Which of 9 crystals of space group P3m1 that contain carbon has a maximum zone-centre phonon frequency without LO shift of 849.45 cm⁻¹, within 7.00 cm⁻¹? The maximum zone-centre phonon frequency without LO shift is calculated for one candidate at a time, with MACE-MPA-0+D3(BJ) in MACE 0.3.16. The table below gives the mean atomic mass of each candidate, which is already known.

```
candidate	mean atomic mass (u)
HfSiC2	57.65
Si5SnC6	27.60
Si2SnCO8	26.24
Al2CS	24.51
Si7SnC8	25.71
Si4SnC5	29.11
BaGeCO	59.49
ZrSiC2	35.83
HfTiSi2C4	41.32
```

Earlier results for crystals of space group P3m1 that contain carbon show a trend. Those with a higher mean atomic mass mostly have a lower maximum zone-centre phonon frequency without LO shift. We use this to guide the choice.

For Si7SnC8, the first candidate, the calculated maximum zone-centre phonon frequency without LO shift is 873.53 cm⁻¹. Since the value is too high, we move to a higher mean atomic mass. The candidate is Si5SnC6 (27.60 u), which gives 862.81 cm⁻¹. Too high. A crystal with a higher mean atomic mass is next. Si4SnC5 has 29.11 u and gives 847.27 cm⁻¹. This crystal is the one we looked for. The search ends here.